# Screening crystals that contain sodium by maximum zone-centre phonon frequency without LO shift

We now seek, among 12 crystals that contain sodium, a crystal with a maximum zone-centre phonon frequency without LO shift of 239 cm⁻¹, allowing 10 cm⁻¹. The maximum zone-centre phonon frequency without LO shift is obtained with PET-MAD-S 1.6 in UPET for one candidate after another. Previous calculations provide the bulk modulus for all candidates. They are shown in the table that follows.

```
candidate	structure	bulk modulus (GPa)
CsNaF2	P4/mmm	31.70
NaIn3	Cu3Au type	31.88
Na3Ag2Cl5	R-3m	34.52
Na4LiBr5	I4/mmm	23.01
Na2Mg2CS	P4mm	44.53
NaLaTeSe	R3m	31.71
Na2CdSiS4	I-42m	41.73
NaCaLaBr6	P312	23.52
Na2AlBC2	P-6m2	99.37
NaAgF2	P4/mmm	60.14
NaYCu5Ir5	Cmm2	155.60
Na2LiAs3S6	P2/m	63.47
```

Earlier results for crystals that contain sodium show that those with a higher bulk modulus mostly have a higher maximum zone-centre phonon frequency without LO shift. This guides the choice of the next candidate. The search starts with NaIn3. Its maximum zone-centre phonon frequency without LO shift is 185 cm⁻¹. This is too low, so the next candidate should have a higher bulk modulus: Na2Mg2CS, with a bulk modulus of 44.53 GPa. It gives 523 cm⁻¹. A linear estimate from the last two results places the target near a bulk modulus of 33.90 GPa. The closest candidate left is Na3Ag2Cl5, with 34.52 GPa. It yields 240 cm⁻¹. With this, the crystal that matches the target of 239 cm⁻¹ has been found.